Using CP2K at the LDA level, we search for the biaxial strain in the (010) plane at which the in-plane stress of Y3BiSe2O4 (Amm2) equals 0.881 GPa within 0.200 GPa. The available runs are restricted to settings of -1, -0.5, +0.5 and +1 %.

The search starts at -1 % and returns -1.981 GPa. The current value is too low. As more stretching needs more tensile stress, the appropriate next setting is +0.5 %, for which the calculation returned 0.942 GPa. The value thus meets the target of 0.881 GPa within the stated tolerance, and the search ends here after two runs.